Determination of the pressure at which AlNi (CsCl type) reaches a target elastic constant C44

Objective: find the pressure at which the elastic constant C44 of AlNi (CsCl type) reaches 140.02 GPa within 0.90 GPa. Each run is a PBEsol calculation in VASP. Runs are available only at the following settings: 0, 2.5, 5 and 7.5 GPa.

The initial calculation at 0 GPa yields 128.24 GPa. The first run used a setting at one end of the available range and gave a value below the target. Only settings on one side remain. The next run uses 2.5 GPa and gives 134.32 GPa. A straight line through the last two runs reaches the target at about 4.8 GPa. The nearest available setting is 5 GPa, which gives 140.20 GPa. The result agrees with the target of 140.02 GPa within the tolerance. The search is complete after three runs.